Which of 14 crystals that contain thallium has a minimum direct gap of 0.399 eV, within 0.080 eV? The minimum direct gap is calculated for one candidate at a time with PBE in FLEUR MaX-R8.1. Relaxation of the crystal structures had been carried out earlier, with r2SCAN.

Each candidate's mean atomic mass is available beforehand and is shown below.

```
candidate,structure,mean atomic mass (u)
TlBr,Cmcm,142
CsTlBr3,Fm-3m,115
InTlTe2,I4/mcm,144
TlBiS2,R-3m,119
TlCl,rock salt,120
ScTlSe2,R-3m,102
TlSe,I4/mcm,142
TlBiTe2,R-3m,167
CsTlF3,Fm-3m,79
TlI,Cmcm,166
YTlS2,R-3m,89
TlBiSe2,R-3m,143
Tl3AsSe3,R3m,132
TlS,I4/mcm,118
```

In crystals that contain thallium, as earlier results show, those with a higher mean atomic mass mostly have a smaller minimum direct gap. The search is directed accordingly.

A first calculation for YTlS2 yields 2.522 eV.

Because this is too high, the search moves to InTlTe2, a crystal with a higher mean atomic mass of 144 u. Its result is 0.740 eV.

Since the result is too high, the next candidate should have a higher mean atomic mass. We choose TlI, with 166 u, and obtain 2.101 eV.

Contrary to the rule of thumb, TlI takes the result further from the target. The mean atomic mass evidently does not decide alone, and we continue. With the result above the target, we continue with TlBiTe2, whose mean atomic mass is higher at 167 u. It gives 0.442 eV.

This crystal is therefore the one that was sought, and the search ends after four runs.